Search over share of Pb replaced by Mg for a given maximum zone-centre vibration frequency of PbSe (rock salt)

For PbSe (rock salt), we look for the share of Pb replaced by Mg at which the maximum zone-centre vibration frequency equals 226 cm⁻¹ within a tolerance of 7 cm⁻¹. The answer is found by running PBEsol calculations in VASP at several settings. Calculations in this data set can be run only at 0, 25, 50, 75 and 100 %, and no intermediate settings are available.

The initial run is made at 25 % and gives 111 cm⁻¹. This is too low, and a single run does not show which way to move, so a second run is made at 50 %, which gives 135 cm⁻¹. The last step went in the right direction but not far enough, so the next run is made further on, at 75 %, and gives 168 cm⁻¹. The previous step was in the right direction but too small. A run further on, at 100 %, returns 223 cm⁻¹. The result falls within the tolerance around the target 226 cm⁻¹, which ended the search after four runs.